For GaN (wurtzite), the biaxial strain in the (11-20) plane is sought at which the density equals 6.131 g/cm³, with a tolerance of 0.020 g/cm³. The values are obtained from calculations with PBEsol in CP2K. The set of permitted settings comprises -3, -1.5, 0, +1.5 and +3 % and nothing beyond these.

The search begins at 0 %, where the result is 6.020 g/cm³. The result so far is too low. The relation that stretching a crystal usually lowers its density determines the side on which the search continues, and the calculation at -1.5 % yields 6.141 g/cm³. The value falls within the accepted tolerance, which brings the search to an end after two runs. Interpolating between the calculated points, the target of exactly 6.131 g/cm³ would be reached at approximately -1.38 %.